Out of 11 crystals of space group P-6m2, which one has a mean nearest-neighbour distance of 2.893 Å, to within 0.030 Å? I calculated the candidates one by one with PBEsol in VASP.

Here is the mean atomic mass of every candidate, which is already available.

```
candidate,mean atomic mass (u)
InAgSn2,115
ZrTi5,55
Hf2CN,96
Li2TaAgO4,46
V3Te2Se,81
Ti2P4S,36
FeCo2,58
MgCuSe2,61
Si5C,25
Y2AlP3,50
Na2SnPbO4,54
```

For crystals of space group P-6m2, earlier results show that those with a higher mean atomic mass mostly have a larger mean nearest-neighbour distance. That helps decide which candidate to try next. For the first calculation I took ZrTi5. The result is 2.832 Å. That is too low, so the next candidate should have a higher mean atomic mass: MgCuSe2, with 61 u. It gives 2.511 Å. Against the trend, MgCuSe2 ends up further from the target. That means the mean atomic mass does not account for everything. Since the result is too low, I moved to a crystal with a higher mean atomic mass, namely Hf2CN (96 u), which gives 2.251 Å. With Hf2CN the value went the wrong way, contrary to the expected trend. The mean atomic mass clearly does not determine everything. Since the result is too low, I moved to a crystal with a higher mean atomic mass, namely InAgSn2 (115 u), which gives 2.883 Å. This crystal matches the target within tolerance, which ends the search.